Volume per atom across crystals of space group P3m1: searching for a target value

We have 12 crystals of space group P3m1 and want the one whose volume per atom is 29.1 Å³, give or take 0.8 Å³. Each candidate is calculated separately with MACE-MPA-0+D3(BJ) in MACE 0.3.16. The table below gives the known mean atomic mass of each candidate.

| candidate | mean atomic mass (u) |
|---|---|
| MgCdTe2 | 98 |
| Ga2InSbAs2 | 88 |
| AlAgS2 | 50 |
| HgZnTe2 | 130 |
| Mg3Zn2CdO6 | 34 |
| VGaC2 | 36 |
| YGaO3 | 41 |
| ZrHfVS6 | 57 |
| ZnCdSeS | 72 |
| Cd7HgTe2S6 | 90 |
| W3MoSe2S6 | 83 |
| AlGa2As3 | 65 |

Looking at earlier results for crystals of space group P3m1, the ones with a higher mean atomic mass mostly show a larger volume per atom, so the mean atomic mass serves as a guide in the choice.

The calculation for MgCdTe2, the first candidate, gives 34.2 Å³. The result is above the target, so I moved to a crystal with a lower mean atomic mass, namely W3MoSe2S6 (83 u). That gives 18.5 Å³. A straight line through the last two results puts the target at a mean atomic mass of about 93 u. Of the remaining candidates, Cd7HgTe2S6 comes nearest (90 u), and it gives 27.7 Å³. Here is where things stand after three runs: no match. The rule we searched by, together with what the runs gave, puts the mean atomic mass of the wanted crystal somewhere from 90 u to 98 u. None of the remaining untried candidates sits in that range. Of everything computed, Cd7HgTe2S6 came nearest, with 27.7 Å³.